## Target minimum direct gap of SiC (P6_3mc): determination of the biaxial strain in the (0001) plane

Calculations with HSE06@PBE in GPAW determine the biaxial strain in the (0001) plane at which the minimum direct gap of SiC (P6_3mc) comes to 4.315 eV, within 0.005 eV. All calculations use structures relaxed earlier with PBEsol. Calculations are available only at -2.4, -1.6, -0.8 and 0 %.

The first run, at 0 %, gives 4.409 eV. With the first run at an extreme setting giving too high a value, the search can continue on one side only. It continues with -0.8 %, which gives 4.388 eV. Moving further in the same direction, a run at -2.4 % gives 4.312 eV. The target of 4.315 eV is met at -2.4 % with 4.312 eV, after three runs.